Search over strain along [0001] under uniaxial stress for a given volume per atom of Al3Pt2 (P-3m1)

Which strain along [0001] under uniaxial stress brings the volume per atom of Al3Pt2 (P-3m1) to 15.91 Å³, within 0.01 Å³? Calculations with PBEsol, done in the unnamed plane-wave code, settle this. Only the settings -0.5, 0, +0.5 and +1 % can be computed.

At 0 %, the first run gives 15.87 Å³. The value is too low. We know that stretching a crystal usually gives it more volume. So we move to +0.5 %. The result is 15.91 Å³. The target 15.91 Å³ is met within the tolerance. The search ends here.